**Searching films with (11-20) faces for a wanted ionisation energy**

Our candidates are 8 films with (11-20) faces. The goal is an ionisation energy of 5.99 eV, within 0.07 eV. Each calculation uses r2SCAN in VASP and covers one crystal. The geometry of each crystal was relaxed earlier, using PBEsol. The table below lists the band gap for every candidate, taken from earlier calculations.

\begin{tabular}{lrrr}
\hline
candidate & crystal structure & film & band gap (eV) \\
\hline
Al3In2AsP4(11-20) & R3m & 4.0 Å & 2.3 \\
Al3In2P5(11-20) & R3m & 6.0 Å & 0.8 \\
K2BrCl(11-20) & R-3m & 9.0 Å & 4.8 \\
Sn2TeS(11-20) & R-3m & 8.5 Å & 0.8 \\
GaInSbP(11-20) & P3m1 & 4.2 Å & 1.6 \\
SrCd2Sb2(11-20) & P-3m1 & 9.4 Å & 1.0 \\
GaInSbAs(11-20) & P3m1 & 4.3 Å & 1.6 \\
YScAlN3(11-20) & P3m1 & 4.8 Å & 0.9 \\
\hline
\end{tabular}

Earlier results for films with (11-20) faces link the two properties: a larger band gap mostly comes with a higher ionisation energy. This holds for films with (11-20) faces, and we use it to guide the choice. First candidate: Sn2TeS(11-20). Its ionisation energy is 4.61 eV. Too low. The next candidate should have a larger band gap. We choose Al3In2AsP4(11-20), whose band gap is 2.3 eV, and get 5.95 eV. The search is over after two runs: this crystal is the one we were looking for.